Which of 13 crystals of three elements comes to a mean nearest-neighbour distance of 2.179 Å, give or take 0.030 Å? To find out, PET-OMAD-S calculations in UPET 0.3.1 are run for one candidate at a time.

The mean atomic mass of every candidate is already known and is listed below.

| candidate | structure | mean atomic mass (u) |
|---|---|---|
| LiAgS | P4_2/mmc | 49.0 |
| Ta2MoO8 | Cmmm | 53.3 |
| HfNbO4 | I-4m2 | 55.9 |
| TaVC2 | P4/mmm | 64.0 |
| TaNbW2 | Pmmm | 160.4 |
| MgZn5Te6 | Pmm2 | 93.1 |
| AgPbAs | P4_2/mmc | 130.0 |
| CsGeI3 | cubic perovskite | 117.2 |
| Hf3CN2 | P2_1/m | 95.9 |
| Si4SnC5 | Imm2 | 29.1 |
| Ti3MoN2 | Imm2 | 44.6 |
| Fe3NiP4 | Pm | 43.8 |
| Ga5Sb3As2 | R3m | 86.4 |

Among crystals of three elements, a higher mean atomic mass has generally gone together with a larger mean nearest-neighbour distance in earlier results, which helps to decide which candidate to try.

1. The calculation for TaNbW2, the first candidate, yields a mean nearest-neighbour distance of 2.777 Å.
2. Since the result lies above the target, the next candidate should have a lower mean atomic mass. The crystal Hf3CN2, with 95.9 u, gives 2.245 Å.
3. The last two results, taken on a straight line, point to a mean atomic mass of about 87.9 u, so Ga5Sb3As2 is chosen, whose mean atomic mass of 86.4 u is closest among those left. It gives 2.538 Å.
4. The rule of thumb fails for Ga5Sb3As2, whose result lies further from the target than before. Evidently the mean atomic mass is not the only factor, and the search proceeds. As the result is too high, the search moves to a lower mean atomic mass and takes LiAgS (49.0 u), which comes out at 2.565 Å.
5. With LiAgS the value went the wrong way, despite what the mean atomic mass suggested, so more than the mean atomic mass is at work here. Further candidates follow. Since the result lies above the target, the next candidate should have a lower mean atomic mass. The crystal Si4SnC5, with 29.1 u, gives 1.907 Å.
6. By a linear estimate from the last two results, the target corresponds to a mean atomic mass near 37.3 u. The closest remaining candidate is Fe3NiP4 (43.8 u), which yields 2.196 Å.

The crystal Fe3NiP4 meets the target with 2.196 Å, after six runs.